For Li2MgSi2O6 (R-3), the pressure that gives a band gap of 3.7 eV, within 0.1 eV, is sought here with PBE in VASP. The accessible settings are limited to 0, 3, 6, 9 and 12 GPa, and no intermediate values can be run.

At 6 GPa, the first run gives 6.3 eV. A second run at 0 GPa is needed, as the value is too high and one point does not show the direction. It gives 3.5 eV.

At 3 GPa, chosen between 0 GPa and 6 GPa because the target lies between their results, the run gives 3.8 eV. Here the result falls within the tolerance, which concludes the search.